Finding the biaxial strain in the (001) plane at which AuBr (P4_2/ncm) reaches a set in-plane stress

Using rev-vdW-DF2 in CP2K, runs at several settings of biaxial strain in the (001) plane are made until the in-plane stress of AuBr (P4_2/ncm) lies within 0.06 GPa of 0.51 GPa. Runs can be done only at -1.6, -0.8, +0.8 and +1.6 %.

At −1.6 %, the first run gives −0.74 GPa. Known from physics: more stretching needs more tensile stress. With the current value too low, the search moves to +0.8 % and obtains 0.28 GPa. Drawing a straight line through the last two results puts the target at about +1.34 %, so +1.6 % is run next and gives 0.51 GPa. This is within the tolerance, so the search ends here.